Aim of this experiment: find, among 9 crystals that contain tin, one with a maximum zone-centre phonon frequency without LO shift of 345.0 cm⁻¹ (tolerance 20.0 cm⁻¹). Method: GFN1-xTB in tblite 0.8.0, one candidate after the other. We already know the mean atomic mass of all candidates, as listed here.

```
candidate,mean atomic mass (u)
Si4SnC5 (R3m),29
Si9Sn (R3m),37
Ge2Sn9C (P3m1),102
Ge7Sn5 (R3),92
Si5Ge4Sn3 (P3m1),66
Si7GeSn2 (R3m),51
Si7Sn (Pm),39
Si5Ge4SnC2 (Cm),48
Ge9Sn (Imm2),77
```

For crystals that contain tin, earlier results indicate that the maximum zone-centre phonon frequency without LO shift is mostly lower when the mean atomic mass is higher. The next candidate is chosen with this in mind.

We begin with Si7GeSn2. Result: 503.1 cm⁻¹. That is too high, so a crystal with a higher mean atomic mass is next: Ge9Sn, with a mean atomic mass of 77 u. It gives 238.9 cm⁻¹. From a linear estimate through the two most recent results, the target should lie at a mean atomic mass of about 67 u. The next candidate is Si5Ge4Sn3, with 66 u, and it gives 386.2 cm⁻¹. The search ends here without a match. The results so far and the rule that guided the search indicate that the wanted crystal should have a mean atomic mass between 66 u and 77 u, but none of the untried candidates falls in that range. The closest result came from Si5Ge4Sn3, with 386.2 cm⁻¹. In all, three runs were made.